Finding the biaxial strain in the (0001) plane that gives ZnSiO3 (R32) a chosen volume per atom

The aim is to find the biaxial strain in the (0001) plane at which the volume per atom of ZnSiO3 (R32) reaches 9.085 Å³, within 0.020 Å³. Calculations with rigid-ion Morse in LAMMPS 22 Jul 2025 answer this. The search is restricted to -1, 0, +1 and +2 %, since runs are possible at these settings alone.

The search begins at 0 %, which gives 8.954 Å³. The last result was too low. The correction follows from the fact that stretching a crystal usually gives it more volume. The next run was made at +1 %. This gave 9.094 Å³. This result lies within the tolerance, so the search ends here.